The aim is to find the biaxial strain in the (001) plane for which MgZn2O3 (Cm) has a mean nearest-neighbour distance of 1.960 Å, to within 0.001 Å. Calculations with rigid-ion Morse, carried out in LAMMPS, serve this purpose. Calculations can be performed only at the following settings: -2, -1, 0 and +1 %.

An initial calculation at 0 % yields 1.966 Å. It is known that stretching a crystal usually moves its atoms apart. As the value at this stage is too high, the search proceeds to −2 %, which gives 1.954 Å.

A linear estimate based on the last two results places the target near −1.0 %. The run is therefore made at −1 %, the closest available setting, and yields 1.960 Å. This agrees with the target within the tolerance, so no further calculation is required.